### Finding the biaxial strain in the (001) plane that gives ZrHfTi2O8 (I-4) a chosen minimum direct gap

For ZrHfTi2O8 (I-4), the question is which biaxial strain in the (001) plane gives a minimum direct gap of 3.473 eV within 0.020 eV. It is answered with PBE calculations, run in Quantum ESPRESSO 7.5. For this question the available settings are -2.4, -1.2, 0, +1.2 and +2.4 %. No other values can be computed.

Starting at 0 %, the calculation gives 3.311 eV. This lies below the target. To see which way the value moves, a second run is made at +1.2 %, which gives 3.215 eV. Drawing a straight line through the two latest points puts the target at roughly -2.0 %. At -2.4 %, the nearest available setting, the result is 3.474 eV. This is within the tolerance of the target, so the search ends after three runs.